Which of these 9 crystals that contain lanthanum has a minimum direct gap of 3.190 eV, within 0.070 eV? We calculate the minimum direct gap one candidate at a time with revPBE in SIESTA. The crystal structures were relaxed beforehand with PBEsol.

Each candidate's mean atomic mass is known in advance, and the list is below.

```
candidate     structure  mean atomic mass (u)
La3Al3N2O6           Cm                    44
LaYGa2O6         P4/mmm                    46
LaYAl2O6            R32                    38
LaYSc2O6         P4/mmm                    41
La2YScBe4O10         P1                    34
La8Te3Se3N4          Pm                    99
LaTiAlPbO6        F-43m                    52
La2MgGeO6        P4/mmm                    47
La2MgTiO6        P2_1/c                    45
```

Previous calculations on crystals that contain lanthanum show a pattern: where the mean atomic mass is higher, the minimum direct gap is mostly smaller. This steers our choice.

1. The first candidate is La2MgGeO6, and it gives 3.088 eV.
2. Since we fell short, the next candidate is La2MgTiO6, whose mean atomic mass is lower at 45 u. It comes out at 3.290 eV.
3. The result is above the target, so the next pick has a higher mean atomic mass. That is LaYGa2O6, with 46 u, and it gives 3.233 eV.

With that, we have found the crystal we wanted, and no further candidates need checking.